The aim here is to find the biaxial strain in the (0001) plane that gives AlGa2Sb2As (P3m1) a mean nearest-neighbour distance of 2.561 Å, within 0.001 Å. I ran the calculations with PBEsol in VASP 6.6.1. Runs can be done at 0, +0.5, +1 and +1.5 % and at no other setting.

At +1.5 %, the first run gave 2.572 Å.

The value so far is too high. Since stretching a crystal usually moves its atoms apart, I moved to +0.5 %, which gave 2.561 Å.

Since this lies within the tolerance, no further runs were needed. The search took two runs in total.